At which share of S replaced by Se does the ionisation energy of ZrHf2S6 (single layer) come to 6.50 eV, within 0.04 eV? Calculations with r2SCAN in VASP answer this. Before these calculations, all structures had been relaxed with PBEsol. The accessible settings are limited to 0, 16.7, 58.3, 91.7 and 100 %.

Run 1 at 91.7 %: 5.86 eV.

With the value too low and no direction yet known, the next setting is 16.7 %. Result: 6.47 eV. This is within tolerance of the target, and the search ends.